Among 11 crystals of three elements, one was sought whose volume per atom came to 11.02 Å³, to within 0.90 Å³. The candidates were calculated one by one with PBE, using the unnamed code.

The table below lists the mean atomic mass of the candidates, which was known before the search began.

```
candidate     structure  mean atomic mass (u)
Mg3Cd2Te3      P6_3/mcm                 85.07
PdPtSe2            Pmmm                114.86
AlGa5As6           P31m                 68.76
BiSb3O2           Fd-3m                101.04
InBi3O             I4mm                151.55
ScAl7N8            Fmm2                 21.62
ScNbTe3             R32                104.13
Mg3Sn3N            P3m1                 63.29
BaBe5H10             Pm                 12.03
ZnRu2Te4            I-4                111.13
ZnSnP2     chalcopyrite                 61.51
```

Earlier results for crystals of three elements had shown that those with a higher mean atomic mass mostly had a larger volume per atom, and this guided the choice.

The search began with ScNbTe3, which gave 31.40 Å³. The value lay above the target. The next candidate therefore had a lower mean atomic mass: BaBe5H10, with 12.03 u, which gave 9.14 Å³. By a linear estimate through the last two results, the target lay at a mean atomic mass of about 19.81 u. Of those not yet calculated, ScAl7N8, at 21.62 u, came closest. It gave 10.40 Å³. It was thus the crystal that had been looked for, with a result matching the target of 11.02 Å³.